# A target density among crystals that contain oxygen

To find which of 13 crystals that contain oxygen reaches a density of 6.56 g/cm³ within 0.10 g/cm³, the candidates are calculated one by one with PET-OMat-S in UPET.

The following table gives the known mean atomic mass of every candidate.

\begin{tabular}{lrr}
\hline
candidate & structure & mean atomic mass (u) \\
\hline
BaEuTi2O6 & P4/mmm & 48.10 \\
MgSb2O6 & P4\_2/mnm & 40.42 \\
SrSn2PbO6 & P-6m2 & 62.82 \\
ReSnO5 & Amm2 & 54.99 \\
WSeO6 & P2\_1 & 44.85 \\
CaLa2FeO6 & R-3 & 46.97 \\
Ba6Pd5O15 & R32 & 61.39 \\
Li5BiO & F-43m & 37.10 \\
Be3CoO4 & I-42m & 18.75 \\
Mg2ZnCdO4 & P4/mmm & 36.30 \\
In2Si2O7 & Fd-3m & 36.16 \\
La2MgTiO6 & P2\_1/c & 44.60 \\
TaNbV2O8 & Imm2 & 41.98 \\
\hline
\end{tabular}

For crystals that contain oxygen, earlier results indicate that a higher mean atomic mass usually comes with a higher density. The search uses this as a guide.

1. The first candidate is ReSnO5, with a density of 6.38 g/cm³.
2. Since the value is too low, a crystal with a higher mean atomic mass is chosen next. This is Ba6Pd5O15, with 61.39 u, and it gives 6.39 g/cm³.
3. To bring the value up, the next candidate is SrSn2PbO6, whose mean atomic mass is higher at 62.82 u. The result is 6.62 g/cm³.

Here the tolerance is met, and this crystal is the one that was looked for.